Our goal here is a volume per atom of 15.79 Å³ for ZrZn2 (cubic Laves), within 0.01 Å³. We vary the strain along [001] under uniaxial stress and calculate each setting with PBEsol in Quantum ESPRESSO. We can only run calculations at -3, -2, -1 and 0 %, so those are the settings we have to work with.

We start at 0 % and get 15.98 Å³. Right now we are too high. Here the physics helps: stretching a crystal usually gives it more volume. That points us to −1 %, which gives 15.92 Å³. We take a linear estimate through the last two runs: about −3.2 %. The nearest available setting, −3 %, gives 15.79 Å³. This one lands close enough to 15.79 Å³, inside the tolerance, and the search ends.